## Among crystals that contain hafnium, a crystal with the wanted volume per atom

The volume per atom of 9 crystals that contain hafnium is calculated one by one with MACE-MPA-0+D3(BJ) in MACE until one comes within 0.10 Å³ of 14.67 Å³. The candidates are listed below together with their known mean atomic masses.

```
candidate   structure  mean atomic mass (u)
ZrHfTi2O8        Cmm2                  41.1
HfTi2SiO8          Pm                  35.9
HfWN2O2          C2/m                  70.4
BaZrHfPbO6       Pmmm                  71.0
ZrHfPb2O6        I4mm                  78.0
HfSn3O8            Cm                  55.2
ZrHfTi2Se8         Pm                  83.1
BaCaHfSnO6        I-4                  57.1
HfGeO4         Pmn2_1                  52.5
```

The search is guided by earlier results for crystals that contain hafnium, in which those with a higher mean atomic mass mostly also have a larger volume per atom. BaCaHfSnO6 is calculated first. Its volume per atom is 13.64 Å³. This is below the target, and HfWN2O2 is chosen next for its higher mean atomic mass of 70.4 u. It yields 14.21 Å³. A straight line through the last two results puts the target at a mean atomic mass of about 81.1 u. Of the candidates left, ZrHfTi2Se8 comes nearest (83.1 u), and it gives 21.24 Å³. The last two results, joined by a straight line, point to a mean atomic mass of about 71.2 u. Running BaZrHfPbO6 (71.0 u), the nearest remaining, gives 14.66 Å³. With this, the search has found the crystal it was looking for after four runs.